# Dependence of the mean nearest-neighbour distance of IrSi (Pnma) on share of Ir replaced by Co

The question addressed is at which share of Ir replaced by Co the mean nearest-neighbour distance of IrSi (Pnma) comes to 2.29 Å, within 0.01 Å. It is answered with LDA calculations in SIESTA 5.4.2. No settings other than 0, 25, 50 and 100 % can be used for runs.

At 100 %, a value of 2.24 Å is obtained in the first run. The first run was made at one end of the available settings, and its value was too low. Only settings on one side remain, so 25 % was run next. It gave 2.34 Å. A straight-line estimate through the last two points gives about 62 %. The nearest available setting is 50 %, and it yields 2.30 Å. The result is close enough to 2.29 Å, so the search is ended. In total, three runs were made.